Reaching a wanted in-plane stress in Mg2ZnCd2HgTe6 (C2): a scan of the biaxial strain in the (100) plane

The aim is to find the biaxial strain in the (100) plane at which the in-plane stress of Mg2ZnCd2HgTe6 (C2) reaches -0.225 GPa, within 0.040 GPa. Calculations with r2SCAN in the unnamed code are used to answer this. The choice is limited to -1, -0.5, +0.5 and +1 %, because runs were possible only at these settings.

A first run at +1 % results in 0.412 GPa.
Up to this point the value was too high. It is known that more stretching needs more tensile stress, so the search moved to +0.5 % and obtained 0.208 GPa.
A linear estimate based on the last two runs points to about -0.56 %. We therefore run at -0.5 %, the closest available setting, and obtain -0.216 GPa.
The difference from the target is within the tolerance, and the search was complete after three runs.